## Finding the pressure that gives LiNbS2 (P6_3/mmc) a chosen maximum zone-centre phonon frequency without LO shift

At which pressure does the maximum zone-centre phonon frequency without LO shift of LiNbS2 (P6_3/mmc) come to 506 cm⁻¹, within 3 cm⁻¹? Calculations with PBE in VASP give the answer. Keep in mind that runs exist for 0, 2, 4 and 8 GPa only.

We start at 0 GPa, which gives 444 cm⁻¹.

With the first run at the edge of the range and its value too low, there is just one direction left. We continue with 2 GPa and obtain 461 cm⁻¹.

The last two runs, joined by a straight line, point to about 7.3 GPa. The nearest available setting is 8 GPa. It gives 506 cm⁻¹.

Since this is within the tolerance, the search is complete.